**Selection of a crystal with a specified effective hole mass from crystals of space group P1**

Among 15 crystals of space group P1, one with an effective hole mass of 1.858 mₑ, within 0.100 mₑ, was sought. The effective hole mass was calculated for one candidate at a time with GPAW 26.7.0 at the PBE level. The crystal structures had been relaxed beforehand with PBEsol.

For each candidate, the band gap was determined in earlier calculations. These values are listed in the following table.

| candidate | band gap (eV) |
|---|---|
| Y2TaNbO8 | 2.769 |
| Mg2Zn4CdSnO8 | 0.976 |
| Al6Ga4In2As3P9 | 1.390 |
| SiGe2CN4O2 | 3.486 |
| SiGeC2O8 | 4.915 |
| AlGa2In2As5 | 0.459 |
| HfSiSnO6 | 3.295 |
| AlGaIn2Te6 | 0.619 |
| Ga4InAs2P3 | 1.098 |
| Si2As3PO14 | 2.791 |
| AlGa10InAs2P10 | 0.566 |
| Rb2Au2IBr5 | 0.305 |
| Al12BiSb2As3P6 | 0.620 |
| Ga4In2As3P3 | 0.694 |
| AlGa4InAs3P3 | 0.974 |

Earlier results for crystals of space group P1 show that those with a larger band gap mostly have a larger effective hole mass. This is used to guide the choice of candidates.

Al12BiSb2As3P6 was calculated first, yielding an effective hole mass of 0.243 mₑ. The value falls short of the target. Accordingly, Y2TaNbO8, whose band gap is larger at 2.769 eV, was calculated next and yielded 1.895 mₑ. This crystal meets the tolerance and is recorded as the result of the search, which required two runs.